The task is to find the strain along [010] under uniaxial stress that brings the density of ReW3 (Immm) to 19.788 g/cm³ within 0.010 g/cm³. To this end, calculations were performed with PBEsol in Quantum ESPRESSO 7.5. The available settings are limited to -1.6, -0.8, 0, +0.8 and +1.6 %, and calculations at intermediate values are not possible.

The initial run was made at 0 % and produced 19.873 g/cm³. The value obtained so far is too high. Since stretching a crystal usually lowers its density, the next run was made at +0.8 %, which gives 19.813 g/cm³. As the last step did not go far enough, though in the right direction, the next setting was +1.6 %. It produced 19.748 g/cm³. Although the target of 19.788 g/cm³ lies between the results of the neighbouring settings +0.8 % and +1.6 %, neither result is within the tolerance, and the search concludes here. The closest is +0.8 %, with 19.813 g/cm³. A linear estimate between the two results puts the target near +1.11 %.